For LiGaS2 (I-42d), the share of S replaced by Se was sought at which the Debye temperature equalled 277.65 K to within 5.00 K. All runs used SevenNet-l3i5+D3(BJ) in SevenNet. The available runs covered 25, 50, 75 and 100 %, and nothing in between or beyond.

The search started at 25 %, which gave 289.17 K.

Since the first run was already at the limit of the range and gave too high a value, the remaining settings all lay in one direction. 50 % was selected next. Result: 266.04 K.

Between the neighbouring settings 25 % and 50 % the result crossed 277.65 K, but no available setting came within the tolerance. The best result was 289.17 K, from 25 %. A linear estimate placed the crossing near 37 %.